## Which strain along [1-100] under uniaxial stress brings Co3NiSi4 (R3) to the wanted transverse strain

I searched for the strain along [1-100] under uniaxial stress at which the transverse strain of Co3NiSi4 (R3) is -0.776 %, give or take 0.080 %, using PBE in VASP 6.6.1. For the setting itself, the options are limited to -3, -1.5, +1.5 and +3 %.

Starting at -3 %, the calculation gave 0.881 %. With the current value too high, and given that a crystal that is stretched in one direction usually shrinks across it, the sensible next step was -1.5 %. It produced 0.429 %. Drawing a straight line through the last two results puts the target near +2.5 %, so I went to the closest setting, +3 %, and got -0.805 %. That was close enough, so the search ended after three runs.